Calculations with SCAN in VASP are used to find the strain along [010] under uniaxial stress at which the effective hole mass of HfO2 (Pca2_1) equals 1.86 mₑ within 0.01 mₑ. Geometries come from a prior relaxation with PBEsol. Only the settings -1.6, -0.8, 0, +0.8 and +1.6 % are available for calculation, and no values in between can be run.

Starting at 0 %, the result is 1.93 mₑ.

The value is too high. One run gives no direction, so the next run is at -0.8 %, giving 2.01 mₑ.

The last two runs, joined by a straight line, point to about +0.70 %. At +0.8 %, the nearest available setting, the result is 1.86 mₑ.

This is within the tolerance. The search is complete after three runs.

Each run mentioned above appears in the table below, listed in the order it was made.

| strain (%) | hole mass (mₑ) |
|---|---|
| 0 | 1.93 |
| -0.8 | 2.01 |
| 0.8 | 1.86 |